Searching crystals that contain nitrogen for a wanted Debye temperature

Using VASP with r2SCAN, we calculate the Debye temperature of 10 crystals that contain nitrogen one at a time until one comes within 30 K of 913 K. The volume per atom of every candidate is already known from earlier calculations. The table below collects these values.

| candidate | volume per atom (Å³) |
|---|---|
| TiAlN2 (P4/mmm) | 9.0 |
| TiN (rock salt) | 9.5 |
| Ga6As5N (P31m) | 20.4 |
| CdCN2 (R-3m) | 13.3 |
| TiPN3 (Amm2) | 12.7 |
| Ti3TlN (Pm-3m) | 14.8 |
| Al3As2N (I-4m2) | 17.7 |
| SiSn2N4 (spinel) | 11.4 |
| InBAsN (P3m1) | 15.0 |
| Sc2AlN3 (P-3m1) | 10.4 |

Looking at earlier results for crystals that contain nitrogen, a larger volume per atom usually comes with a lower Debye temperature. The search makes use of this.

We begin with Ga6As5N, whose Debye temperature comes out as 375 K.

The value falls short, so we move to CdCN2, with a smaller volume per atom of 13.3 Å³, and obtain 315 K.

Contrary to expectation, CdCN2 takes us further from the target. The volume per atom is evidently not the whole story, and the search continues. With the result below the target, we try TiN, whose volume per atom of 9.5 Å³ is smaller. Its result is 957 K.

From a linear estimate based on the last two results, the target lies at a volume per atom of about 9.8 Å³. Among those left, Sc2AlN3 is nearest (10.4 Å³) and gives 925 K.

This is the crystal we were looking for, so the search stops here.